The question addressed here is at which biaxial strain in the (001) plane the density of Ca3Ga8 (Immm) reaches 4.86 g/cm³, within 0.01 g/cm³. It is answered by PBEsol calculations in the unnamed plane-wave code. The available runs are restricted to -1, 0, +1 and +2 %, and no intermediate settings can be computed.

The initial run is made at 0 % and yields 4.93 g/cm³.

The current value is too high. It is known that stretching a crystal usually lowers its density. The search therefore moves to +1 %, which yields 4.85 g/cm³.

The result is within the tolerance, so the search is complete after two runs.

Interpolation between the runs places the setting for exactly 4.86 g/cm³ at about +0.87 %.